Which biaxial strain in the (001) plane brings the mean nearest-neighbour distance of TaVN2 (Amm2) to 2.1143 Å, within 0.0009 Å? Calculations with PET-OMat-S, done in UPET 0.3.1, settle this. Runs are possible only at -0.8, 0, +0.8 and +1.6 %.

The search starts at 0 %. The result is 2.1197 Å. Result so far: too high. From physics, stretching a crystal usually moves its atoms apart. The search therefore continues with −0.8 %, which gives 2.1139 Å. This is within the tolerance. The search ends.